### A target density of states near the Fermi level among crystals that contain tantalum

Using r2SCAN in VASP 6.6.1, we calculate the density of states near the Fermi level of 17 crystals that contain tantalum one at a time until one comes to 0.46 states/eV per atom, within 0.03 states/eV per atom. From earlier calculations, the candidates have these values of mean nearest-neighbour distance:

\begin{tabular}{lrr}
\hline
candidate & structure & mean nearest-neighbour distance (Å) \\
\hline
TaNbS5 & I4mm & 2.3213 \\
TaIr2Mo5 & P-4m2 & 2.5659 \\
TaCrMo2P4 & Pmm2 & 2.4245 \\
Ta3VC4 & Pm-3m & 2.2045 \\
TaW2N3 & I4/mmm & 2.1293 \\
HfTa2Nb2Si5 & R3m & 2.5675 \\
Ta2CrMoP4 & P3m1 & 2.4383 \\
Ta3V2N5 & Amm2 & 2.1558 \\
HfTa2CN2 & P3m1 & 2.2119 \\
NaLaTa2O6 & Fm-3m & 2.1682 \\
Ta2VMoC2 & P3m1 & 2.1261 \\
TaNbW2Si5 & Cm & 2.5655 \\
TiTa2VSi4 & Pmm2 & 2.5834 \\
Ta2Nb3C5 & R-3m & 2.2305 \\
Ta2W2CN3 & Imm2 & 2.1964 \\
Ta3VN5 & Cm & 2.0636 \\
TaNbCo3Ru3 & P-4m2 & 2.6246 \\
\hline
\end{tabular}

Among crystals that contain tantalum, a larger mean nearest-neighbour distance has mostly gone together with a higher density of states near the Fermi level in earlier results, and we use this to choose.

The search begins with TaNbCo3Ru3, which gives 1.03 states/eV per atom.

That is too high, so next we take a crystal with a smaller mean nearest-neighbour distance: Ta3V2N5, whose mean nearest-neighbour distance is 2.1558 Å. It gives 0.07 states/eV per atom.

Fitting a straight line to the last two results gives a mean nearest-neighbour distance of about 2.3462 Å for the target. The best match left is TaNbS5, with 2.3213 Å, and it gives 0.42 states/eV per atom.

The value is below the target, so we turn to a crystal with a larger mean nearest-neighbour distance. For TaCrMo2P4, at 2.4245 Å, the result is 0.44 states/eV per atom.

This is the crystal we were looking for, and the search ends here.